To find the biaxial strain in the (0001) plane at which the minimum direct gap of LuScO3 (P3m1) comes to 3.762 eV within 0.006 eV, we ran PBE calculations in SIESTA. Only the settings 0, +1.2, +2.4 and +3.6 % were available for the runs.

The first run, at 0 %, gave 3.888 eV. After the first run at the end of the range gave too high a value, the only settings left were on one side of it. We ran +1.2 % next. The result was 3.854 eV. A straight line through the last two runs reached the target at about +4.4 %. The nearest available setting was +3.6 %, which gave 3.760 eV. It lay within the tolerance, and the search stopped there.

All runs described above are listed below in the order in which they were made.

```
strain (%)  minimum direct gap (eV)
0                             3.888
1.2                           3.854
3.6                           3.760
```